**Screening crystals of space group P1 by shear modulus**

Which of 12 crystals of space group P1 has a shear modulus of 33.8 GPa, within 2.0 GPa? Candidates are calculated one at a time with SevenNet-0 using SevenNet.

The following values of the volume per atom were calculated earlier. There is one per candidate.

| candidate | volume per atom (Å³) |
|---|---|
| ScGa2InO6 | 12.5 |
| ZrHf2Si3O12 | 16.3 |
| Li2SeC2SN2 | 22.8 |
| Hf3WO8 | 11.7 |
| ZrSi2GeN4O2 | 14.0 |
| LiCuAgTeS3I | 24.9 |
| Na8TiSiO8 | 13.9 |
| Y2TaNbO8 | 12.4 |
| Ga5InAs5P | 24.1 |
| NaLiCuW2O8 | 12.1 |
| MgZn2CdO4 | 14.1 |
| Si2GeSn3S12 | 25.8 |

For crystals of space group P1, earlier data link volume per atom and shear modulus in opposite directions. A larger volume per atom mostly comes with a lower shear modulus. The search follows this link.

First, LiCuAgTeS3I is calculated. It gives 6.2 GPa. The result is below the target. The next candidate should have a smaller volume per atom. That is ZrHf2Si3O12, at 16.3 Å³, which gives 24.7 GPa. By a straight line through the last two results, the target lies near a volume per atom of 12.1 Å³. The next candidate is NaLiCuW2O8, with 12.1 Å³. It gives 32.5 GPa. This crystal is the one that was searched for.